To find which of 10 crystals of space group P6_3mc that contain oxygen reaches a band gap of 0.8 eV to within 0.1 eV, candidates were calculated in turn using PBEsol as implemented in GPAW 26.7.0.

Values of the formation energy from earlier calculations are available for all candidates and are given in the table.

| candidate | formation energy (eV/atom) |
|---|---|
| CdCu2O3 | -0.5329 |
| TiCO4 | -2.0142 |
| Zn2GeO3 | -1.1764 |
| AlTlCO | -0.1774 |
| Mg6SiO8 | -2.1515 |
| Ti3VO8 | -2.8003 |
| MgZnO2 | -2.0495 |
| BaGeO3 | -2.2729 |
| CdCo2O3 | -0.6585 |
| HfSiO4 | -2.9846 |

In earlier results for crystals of space group P6_3mc that contain oxygen, the band gap mostly falls as the formation energy rises, and this relation guided which candidate came next.

The search begins with HfSiO4, which gives 4.9 eV. The result lies above the target, and the search moves to a higher formation energy. For CdCo2O3 (-0.6585 eV/atom) the calculation yields 0.0 eV. From the last two results, a linear estimate points to a formation energy of about -1.0383 eV/atom. Among the crystals not yet calculated, Zn2GeO3 lies nearest, at -1.1764 eV/atom, and gives 0.8 eV. Zn2GeO3 meets the target with 0.8 eV, after three runs.